Target: a Fermi velocity of 11.060 ×10⁵ m/s for Cu (fcc), within 0.010 ×10⁵ m/s. Setting: pressure. Method: PBEsol in the unnamed plane-wave code. Calculations are available only at 0, 4, 8, 12 and 16 GPa.

At 0 GPa, the result is 10.869 ×10⁵ m/s. The search began at an end of the available settings. That result falls short of the target. The next candidate is 8 GPa, on the only side left. It yields 11.000 ×10⁵ m/s. The last two runs suggest, by a straight line, about 11.7 GPa. The closest setting we can use is 12 GPa. It yields 11.061 ×10⁵ m/s. The tolerance is met, and the search ends here.